**Selecting from crystals of four elements by density**

Calculations with PBEsol in VASP, one candidate at a time, look for a density of 3.83 g/cm³ within 0.10 g/cm³ among 11 crystals of four elements. Already known mean atomic mass per candidate:

```
candidate    structure  mean atomic mass (u)
K3Bi2SbO9       P4/mmm                 53.40
In4AgAu3O8        Imm2                 80.38
MgZnGa4O8        F-43m                 35.47
Nb3Co3SiGe2      P-62m                 69.87
Fe2NiPtB4           Pm                 51.09
BaSrNb2O6        Fm-3m                 50.68
BaAlCuH6         F-43m                 25.99
InAuSeS           P4mm                105.71
NbWSi3C5          P3m1                 42.11
HfTi2Pb3O9       P-3m1                 69.32
TiNb5CN5          P4mm                 49.54
```

Earlier results for crystals of four elements show that a higher mean atomic mass mostly goes with a higher density. This guides the choice of candidates.

Starting with NbWSi3C5: density 6.09 g/cm³. The result is too high, which points to a lower mean atomic mass. The next candidate is therefore BaAlCuH6, with a mean atomic mass of 25.99 u, and it gives 3.82 g/cm³. This crystal is the one looked for, and the search ends here.